Calculations with r2SCAN, carried out in VASP 6.6.1, were used to determine the shear strain between [001] and [110] at which the band gap of Li3Sb (Fm-3m) equals 0.99 eV within 0.01 eV. Calculations are available only at the following settings: 0, +1.8, +3.6 and +5.4 %.

At 0 %, the initial calculation yields 1.15 eV.

A value that is too high at the outermost setting leaves only one direction open. This was the outcome of the first run, and the search continued with +1.8 %, which gave 1.10 eV.

From the last two points, a linear estimate puts the target at roughly +5.8 %. The nearest setting is +5.4 %, where the result is 0.99 eV.

As the result falls within the tolerance, the search is complete.